**Selecting the thickness of a film with (11-20) faces for a given band gap in Li2HCl (R-3m)**

The question considered here is which thickness of a film with (11-20) faces brings the band gap of Li2HCl (R-3m) to 4.26 eV, to within 0.02 eV. It is answered by calculations in VASP with r2SCAN+D3(BJ). The crystal structures used in these calculations had previously been relaxed with r2SCAN. Runs were possible at 5, 8.3, 11.6 and 15 Å only, and the discussion below is confined to these settings.

The first calculation, at 5 Å, gives 3.99 eV.
The value obtained at the extreme setting used first is too low. This leaves only the settings on one side to be examined, beginning with 11.6 Å, for which the calculation gives 4.25 eV.
This is sufficiently close to the target value of 4.26 eV, and the search ends here.